Finding a target ionisation energy within sheets that contain cadmium

Which of 13 sheets that contain cadmium has an ionisation energy of 6.29 eV, within 0.08 eV? I calculate the ionisation energy with PBE+D3(BJ) in GPAW 26.7.0, one candidate at a time.

The table gives the band gap of each candidate, taken from earlier calculations.

| candidate | form | band gap (eV) |
|---|---|---|
| ZnCdCl4 | 3 layers | 3.84 |
| Sc2CdSe4 | parallel, Se over Sc | 1.32 |
| HfCdCl6 | single layer | 3.70 |
| ZnCdP2S6 | single layer | 2.18 |
| CdCl2 | 5 layers | 3.54 |
| TiCdCl6 | single layer | 2.02 |
| CaCdCl4 | 2 layers | 4.01 |
| CdGeI4 | single layer | 1.99 |
| Cd2I3Cl | 3 layers | 2.02 |
| CdI2 | parallel, I over a deeper I | 2.36 |
| ZnCdBr4 | 2 layers | 3.11 |
| CdPbI4 | single layer | 2.27 |
| MgCdBr2Cl2 | single layer | 3.63 |

I chose candidates with this in mind: among sheets that contain cadmium, earlier results show that the ionisation energy is mostly higher where the band gap is larger. Starting with ZnCdCl4, I obtain an ionisation energy of 7.83 eV. Too high, so next comes CdPbI4 with a smaller band gap of 2.27 eV, giving 6.09 eV. A linear estimate gives a band gap of about 2.45 eV. The nearest remaining candidate is CdI2 with 2.36 eV, and its result is 6.25 eV. So this crystal is the one I was looking for, found after three runs.